## Reaching a target Fermi velocity in Y (hcp) by varying the biaxial strain in the (0001) plane

Goal: a Fermi velocity of 2.714 ×10⁵ m/s for Y (hcp), within 0.010 ×10⁵ m/s, by choosing the biaxial strain in the (0001) plane. Method: r2SCAN, run in VASP 6.6.1. Runs are available only at -2, -1, 0, +1 and +2 %.

First run: at 0 %, the result is 2.782 ×10⁵ m/s. This value is too high. One run does not show which way to go. So a second run is made at +2 %, and it gives 2.872 ×10⁵ m/s. The last step made things worse. Going to -1 % instead, on the other side, gives 2.717 ×10⁵ m/s. That result is close enough to the target of 2.714 ×10⁵ m/s. The search stops here.